The pressure at which Si5SnC6 (P3m1) has a maximum zone-centre phonon frequency without LO shift of 963.58 cm⁻¹ (tolerance 1.00 cm⁻¹) is determined from a series of PBEsol calculations with the unnamed plane-wave code. Calculations are available only at 0, 1.5, 3, 4.5 and 6 GPa.

The first run, at 0 GPa, gives 933.72 cm⁻¹. Run 1 was placed at a boundary setting and returned a value below the target. All remaining candidates lie on one side of it. The next run, at 3 GPa, returned 948.98 cm⁻¹.

A straight line through the last two runs reaches the target at about 5.9 GPa. The nearest available setting is 6 GPa, which gives 963.65 cm⁻¹. This meets the target within the tolerance. No further runs were made.